Finding the pressure at which Ga2O3 (Ia-3) reaches a set volume per atom

Task: set the pressure so that the volume per atom of Ga2O3 (Ia-3) is 10.40 Å³, within 0.05 Å³. Method: PBE. Program: VASP. The choice of setting is limited to 0, 5, 10 and 20 GPa.

Run 1 is at 5 GPa. It gives 10.16 Å³. Result so far: too low. From physics, pressure lowers the volume per atom. The search therefore continues with 0 GPa, which gives 10.43 Å³. This matches 10.40 Å³ within the tolerance. The search stops after two runs.